The question addressed is which biaxial strain in the (100) plane brings the volume per atom of SrRuO3 (I4/mcm) to 12.151 Å³, within 0.020 Å³. Answers are obtained from PBE calculations carried out in Quantum ESPRESSO. Within this study, a crystal can be evaluated at -2.4, -1.6, -0.8 and 0 % only.

A first calculation is made at 0 % and returns 12.399 Å³. So far the value is too high. It is known that stretching a crystal usually gives it more volume. The search therefore moves to -0.8 %, and the result is 12.293 Å³. A straight line through the last two results reaches the target at about -1.87 %. The nearest available setting, -1.6 %, gives 12.188 Å³. The direction of the last step was correct, but its size was insufficient. At -2.4 %, further along, the result is 12.086 Å³. The search ends without a setting that satisfies the tolerance. Between the neighbouring settings -2.4 % and -1.6 % the result passes the target of 12.151 Å³, but neither is close enough. The best available is -1.6 %, at 12.188 Å³. Linear interpolation places the target at about -1.89 %.